Target: a mean nearest-neighbour distance of 2.546 Å ± 0.001 Å for Sc3InB (Pm-3m). Runs with SevenNet-0 in SevenNet 0.13.0 vary the share of In replaced by Sn until the target is met. Runs are possible only at 0, 33.3, 66.7 and 100 %.

We start at 66.7 % and get 2.524 Å.
The result falls short of the target. With one run the direction is unknown, so the next run uses 100 %, which gives 2.523 Å.
That step went in the wrong direction. A run on the opposite side, at 33.3 %, gives 2.531 Å.
The last step helped but did not go far enough. We push on to 0 %, which gives 2.546 Å.
The target of 2.546 Å is reached at 0 %, where the value is 2.546 Å.